Using UPET with PET-MAD-S 1.6, we search for the pressure at which Si2GeO6 (C222) reaches a lattice parameter a of 5.045 Å, within 0.006 Å. Calculations are available only at the following settings: 0, 3, 6 and 12 GPa.

A first run at 0 GPa yields 5.118 Å.
The value so far is too high. Since pressure usually shortens the lattice parameters, the next setting should lie on the side this indicates, so we try 6 GPa. It gives 5.047 Å.
This is within the tolerance of the target, so the search ends here.